Which of 11 films that contain aluminium has an ionisation energy of 8.5 eV, within a tolerance of 0.1 eV? To answer this, the ionisation energy of individual candidates is calculated in turn with HSE06 in VASP. Structural relaxation had been carried out beforehand with r2SCAN, and the resulting structures were used without further change.

Values of the band gap, obtained in earlier calculations, are available for all candidates and are given below.

```
candidate           crystal structure                    film  band gap (eV)
Al2In3As3P2(11-20)                R3m                   4.1 Å           2.53
AlN(110)                    rock salt                  10.0 Å           2.33
NbAlO4(010)                      Pbcn                  16.9 Å           4.17
Sc3AlN4(11-20)                   R-3m                   6.2 Å           2.28
AlBN2(010)                     Pmc2_1                  15.1 Å           3.31
Al7As5P2(110)                       –  14 Å, P at the surface           1.51
AlGa3PN3(010)                      Cm                   6.7 Å           2.67
Al3Ga2Sb5(100)                   Imm2                   8.7 Å           1.33
AlIn2SbP2(010)                   Imm2                   8.6 Å           1.25
Al3GaO6(11-20)                    R-3                   4.9 Å           5.15
Al4GaSb2As3(11-20)                R3m                   6.2 Å           0.78
```

As earlier results for films that contain aluminium show, those with a larger band gap mostly have a higher ionisation energy as well, and this relationship informs the order in which candidates are examined. For Al4GaSb2As3(11-20), the first crystal considered, the ionisation energy comes out as 5.5 eV. Since the result falls short of the target, the next candidate is chosen with a larger band gap. This is NbAlO4(010), with a band gap of 4.17 eV, and its calculation yields 7.9 eV. A linear estimate from the last two results puts the target near a band gap of 5.02 eV. The closest remaining candidate is Al3GaO6(11-20) (5.15 eV), which yields 8.5 eV. This crystal is therefore the one that was sought, and the search ends after three runs.